Calculations with PET-OMat-S in UPET 0.3.1 are used to determine the biaxial strain in the (10-10) plane at which Cs2PtC2 (P-3m1) reaches a mean nearest-neighbour distance of 2.254 Å, allowing a deviation of 0.002 Å. Calculations are available only at -2.25, -1.5, -0.75 and 0 %, so the answer can be given only in terms of these settings.

The first setting tried is −2.25 %, which gives 2.217 Å. The value obtained so far is too low, and since stretching a crystal usually moves its atoms apart, the next run was placed at −1.5 %, which gave 2.230 Å. From a straight line through the last two results, the target should be reached at about −0.12 %, and the run at the nearest available setting, 0 %, yields 2.254 Å. Since this agrees with the target of 2.254 Å within the tolerance, no further runs are needed.